A search through crystals that contain lead for a specific effective electron mass

Out of 11 crystals that contain lead, the goal is one with an effective electron mass of 0.775 mₑ, within 0.020 mₑ. Candidates are calculated one after another with PBE in ABINIT 10.8.3. Before these calculations, the structures had been relaxed with a different method, PBEsol. Earlier calculations give the following band gaps for the candidates:

| candidate | band gap (eV) |
|---|---|
| Sr2ZrPbO6 (Fm-3m) | 2.7 |
| BaSrZrPbO6 (F-43m) | 2.4 |
| Al2PbS4 (Cccm) | 2.7 |
| CsKPb2Cl6 (P4/mmm) | 2.0 |
| BaHf2PbO6 (Pmm2) | 3.6 |
| NbPb2SbO6 (Amm2) | 0.4 |
| Ba2ZrPbO6 (Fm-3m) | 2.2 |
| ZrHfPb2O6 (P4mm) | 2.2 |
| CsPbBrCl2 (Pmn2_1) | 3.1 |
| CdPbTeSe (P3m1) | 0.6 |
| BaZr2PbO6 (Amm2) | 3.5 |

Earlier results for crystals that contain lead show that those with a larger band gap mostly have a larger effective electron mass. That is a useful guide when choosing the next candidate. Starting with CsKPb2Cl6, the result is 0.267 mₑ. We are below the target, so I chose BaHf2PbO6, which has a larger band gap (3.6 eV). The calculation gives 0.920 mₑ. Fitting a straight line to the last two results gives a band gap of about 3.2 eV. The remaining candidate closest to that is CsPbBrCl2 (3.1 eV), and it comes out at 0.787 mₑ. So this crystal is the one, found after three runs.